# Screening crystals of three elements by effective electron mass

Among 13 crystals of three elements, we want one whose effective electron mass is 1.23 mₑ, within 0.02 mₑ. The effective electron mass comes from r2SCAN calculations in VASP 6.6.1, one crystal at a time. The table below shows the minimum direct gap for each candidate. These values come from earlier calculations.

| candidate | minimum direct gap (eV) |
|---|---|
| CaSO4 (I4_1/a) | 6.918 |
| Ag2SnBr6 (Fm-3m) | 1.175 |
| Sc4Al3N7 (C2/m) | 1.657 |
| B3AsP2 (P3m1) | 2.937 |
| CaLiBr3 (cubic perovskite) | 4.045 |
| Ga2CdO4 (spinel) | 2.403 |
| ZrSi2O6 (C222) | 5.822 |
| AlIn5N6 (R3) | 0.626 |
| BaZnF4 (Cmc2_1) | 5.388 |
| Ca2MgSe3 (P-3m1) | 3.470 |
| SiGeO4 (P1) | 5.141 |
| YAg3Br6 (Fm-3m) | 1.179 |
| ZnCd2S3 (I-4m2) | 1.763 |

Earlier results for crystals of three elements show a pattern. Those with a larger minimum direct gap mostly have a larger effective electron mass. This guides our choice. Candidate 1 is AlIn5N6. We get an effective electron mass of 0.08 mₑ. This is too low. So we pick a crystal with a larger minimum direct gap: CaSO4, with 6.918 eV. It gives 1.23 mₑ. The search ends here, after two runs. This is the crystal we looked for.